Target: a Fermi velocity of 9.36 ×10⁵ m/s, within 0.30 ×10⁵ m/s, among 13 crystals with the half-Heusler structure. Each candidate is calculated separately with LDA in GPAW. Earlier calculations give the volume per atom of every candidate, listed below.

| candidate | volume per atom (Å³) |
|---|---|
| InCuGe | 18.79 |
| LiPtSi | 14.93 |
| MgNiAs | 15.09 |
| MgNiSb | 17.43 |
| ZnGaAu | 17.67 |
| TiRuSb | 18.29 |
| MnPdSb | 18.46 |
| MnPtSb | 18.73 |
| TaNiSi | 14.38 |
| AlCoNi | 12.87 |
| CoSiGe | 13.23 |
| MnNiSb | 15.80 |
| MgCuBi | 20.39 |

Earlier results for crystals with the half-Heusler structure show that those with a larger volume per atom mostly have a higher Fermi velocity as well. That guides which candidate to try.

The first run is for TaNiSi: 3.90 ×10⁵ m/s.

The result is below the target, so the next candidate should have a larger volume per atom. InCuGe has 18.79 Å³ and comes out at 9.46 ×10⁵ m/s.

That matches the target of 9.36 ×10⁵ m/s, and the search is done after two runs.